The question addressed here is at which pressure the minimum direct gap of SrBi2O6 (P-31m) reaches 3.09 eV, within 0.01 eV, and it is answered by HSE06 calculations in VASP. Calculations are available only at 0, 2.5, 5 and 7.5 GPa, so the answer can be given only in terms of these settings.

The search begins at 0 GPa, where the calculation yields 3.01 eV. The opening run used a setting at the limit of the range, and its value turned out to be too low. This left only one side of the range open, so the search moved on to 5 GPa, where the value was 3.16 eV. The last two runs, joined by a straight line, suggest that the target lies at about 2.7 GPa. The next run therefore uses 2.5 GPa, the nearest setting available, and gives 3.09 eV. The result is thus within the tolerance, which concludes the search after three runs.